## Finding a crystal with a given shear modulus among crystals of space group I-42m that contain oxygen

Goal: among 10 crystals of space group I-42m that contain oxygen, find one whose shear modulus is 32.40 GPa within 1.00 GPa. Method: PBEsol calculations in Quantum ESPRESSO, one candidate after another.

The following table gives the formation energy of the candidates, taken from earlier calculations.

```
candidate  formation energy (eV/atom)
Cs3NbO8                         −1.49
Rb3TaO8                         −1.49
Rb2KTaO8                        −1.49
MgZn2CdO4                       −1.64
Li3BiO4                         −1.51
Li3VO4                          −2.40
CaLi2SiO4                       −2.77
Li3NbO8                         −1.44
Rb3VO8                          −1.37
CaLi2GeO4                       −2.34
```

Among crystals of space group I-42m that contain oxygen, a higher formation energy mostly goes with a lower shear modulus, as earlier results show. We use this to choose among the candidates. We start with Li3VO4, which gives 36.44 GPa. This is too high, so the next candidate should have a higher formation energy. We take MgZn2CdO4, whose formation energy is −1.64 eV/atom. It gives 32.68 GPa. This result is within the tolerance, so this is the crystal being sought.